Here we search for the biaxial strain in the (110) plane that gives CaHg (CsCl type) a Fermi velocity of 8.57 ×10⁵ m/s, with a tolerance of 0.03 ×10⁵ m/s, by running r2SCAN calculations in the unnamed code. Runs are available at 0, +1, +2 and +3 % and at no other settings.

Our starting point is +3 %, which gives 8.10 ×10⁵ m/s. The value from the first run, made at the end of the range, is too low. The remaining settings all lie on one side, so +1 % comes next. It yields 8.58 ×10⁵ m/s. That is within the tolerance, and no further runs are needed. Exactly 8.57 ×10⁵ m/s would come at roughly +1.04 %, as interpolation between the runs shows.